**Finding the biaxial strain in the (11-20) plane that gives ZnHgS2 (P3m1) a desired mean nearest-neighbour distance**

The question here is at which biaxial strain in the (11-20) plane the mean nearest-neighbour distance of ZnHgS2 (P3m1) reaches 2.427 Å, within 0.001 Å. Calculations with PET-OMat-S in UPET are used to answer it. Calculations are available only at the following settings: -1, 0, +1 and +2 %.

A first calculation at 0 % yields 2.418 Å. With the result too low, we can rely on a simple physical fact: stretching a crystal usually moves its atoms apart. The setting that this suggests next is +2 %, and it gives 2.436 Å. A straight line through the last two runs reaches the target at about +1.0 %. The nearest available setting is +1 %, which gives 2.427 Å. The result lies within the tolerance of the target value, so no further runs are needed.